### Search for a target electron affinity among single layers

Among 9 single layers, one with an electron affinity of 3.906 eV within 0.080 eV is sought. Each candidate is calculated separately using r2SCAN+D3(BJ) in GPAW 26.7.0. From earlier calculations, the band gap of each candidate is known. The values are given in the following table.

```
candidate    band gap (eV)
GeAsSe                2.25
AlHO2                 5.06
PbI2                  2.95
W3MoS8                1.88
TiSn2S6               0.93
BiSbTeSe2             1.14
Hf2Sn2Se5S3           1.22
Ga3In3Se4S2           2.07
In2S3                 1.45
```

The choice was guided by earlier results for single layers, in which a larger band gap mostly comes with a smaller electron affinity.

The first calculation is for Hf2Sn2Se5S3 and gives 5.128 eV.

Because the result is too high, GeAsSe is calculated next, as its band gap of 2.25 eV is larger. It gives 3.675 eV.

From the last two results, a linear estimate gives roughly 2.09 eV for the band gap. The candidate left that comes nearest is Ga3In3Se4S2 (2.07 eV). It gives 4.121 eV.

Based on the results and the rule used to guide the search, the crystal sought should have a band gap between 2.07 eV and 2.25 eV. None of the remaining candidates falls within these limits, so the search was stopped. The nearest value came from Ga3In3Se4S2 (4.121 eV).